# Finding the biaxial strain in the (100) plane that gives Si3Ge3N8 (Pm) a chosen band gap

We want the biaxial strain in the (100) plane at which Si3Ge3N8 (Pm) has a band gap of 3.167 eV, within 0.020 eV. To find it, runs are made with PBE in VASP 6.6.1. Runs are possible at -1.5, -0.75, 0, +0.75 and +1.5 % and at no other settings.

We begin at -1.5 %, which gives 3.238 eV. With the first setting already at the limit of the range and its result too high, every remaining candidate lies on one side. Next in line is 0 %, with a result of 3.084 eV.

A linear estimate from the last two runs puts the target at roughly -0.81 %. We therefore run at -0.75 %, the closest available setting, and obtain 3.178 eV. Since this is close enough to 3.167 eV, the search ends at this point.